## Selecting from crystals that contain caesium a crystal with a wanted minimum direct gap

Problem: 12 crystals that contain caesium are candidates for a minimum direct gap of 9.0 eV, within 0.3 eV. We calculate them one by one with G0W0@PBE in VASP 6.6.1. Structures: relaxed with PBE before the calculations reported here.

The mean atomic mass of each candidate is already known:

```json
[
  {"candidate": "Cs5RbBr6 (P2/m)", "mean atomic mass (u)": 102.45},
  {"candidate": "Cs2SiF6 (Fm-3m)", "mean atomic mass (u)": 45.32},
  {"candidate": "Cs2PtI3Cl3 (R3m)", "mean atomic mass (u)": 105.33},
  {"candidate": "CsHgF3 (cubic perovskite)", "mean atomic mass (u)": 78.10},
  {"candidate": "CsI (CsCl type)", "mean atomic mass (u)": 129.91},
  {"candidate": "CsCaF3 (cubic perovskite)", "mean atomic mass (u)": 46.00},
  {"candidate": "CsRbClF (P4mm)", "mean atomic mass (u)": 68.21},
  {"candidate": "CsPbI3 (cubic perovskite)", "mean atomic mass (u)": 144.16},
  {"candidate": "CsLiMoO4 (F-43m)", "mean atomic mass (u)": 42.83},
  {"candidate": "Cs2TiF6 (P-3m1)", "mean atomic mass (u)": 47.52},
  {"candidate": "CsLiCrO4 (F-43m)", "mean atomic mass (u)": 36.55},
  {"candidate": "Cs2LiYCl6 (Fm-3m)", "mean atomic mass (u)": 57.44}
]
```

Use the trend found earlier for crystals that contain caesium: a higher mean atomic mass mostly means a smaller minimum direct gap.

Calculating CsPbI3 first yields a minimum direct gap of 2.3 eV. To bring the value up, we choose a lower mean atomic mass. Cs2TiF6 has 47.52 u and gives 8.8 eV. This crystal meets the tolerance and ends the search.